Using PBE in GPAW, we look for the biaxial strain in the (001) plane that brings the volume per atom of AlInAg2Te4 (I-4) to 32.810 Å³, allowing a tolerance of 0.040 Å³. No settings other than -1.6, -0.8, 0, +0.8 and +1.6 % were considered in the runs.

Starting at 0 %, the result is 32.997 Å³.

The current value is too high, and the physics offers a clear guide here: stretching a crystal usually gives it more volume. Following this, the search turns to -0.8 %, where the value is 32.806 Å³. With the result now inside the tolerance, the search ends. It required two runs in all.